For BaIF (P4/nmm), the share of I replaced by Cl giving a band gap of 4.62 eV within 0.08 eV is sought through PBE calculations in SIESTA. Runs are available at 0, 25, 50, 75 and 100 % and at no intermediate values.

A first calculation at 0 % returns 4.30 eV. With the first run at an extreme setting falling short of the target, the search continues only toward the remaining side. At 50 %, the value is 4.86 eV. Following a straight line through the latest pair of runs points to roughly 29 %. The calculation at 25 % returns 4.57 eV. This value is within the tolerance, and the search stops here after three runs.